The aim is to find the share of Te replaced by S at which BiSb3Te4Se2 (Cm) has a lattice parameter b of 4.08 Å, within 0.01 Å. Method: PBE+D3(BJ) in VASP. Runs are possible only at the following settings: 0, 25, 50, 75 and 100 %.

First run: 75 %, result 4.02 Å.
The result is too low, and a single run cannot tell which way to move. At 25 % it is 4.16 Å.
By a straight line through the last two points, the target lies at about 54 %. 50 % is the nearest setting and gives 4.08 Å.
This meets the target of 4.08 Å within the tolerance, and the search ends after three runs.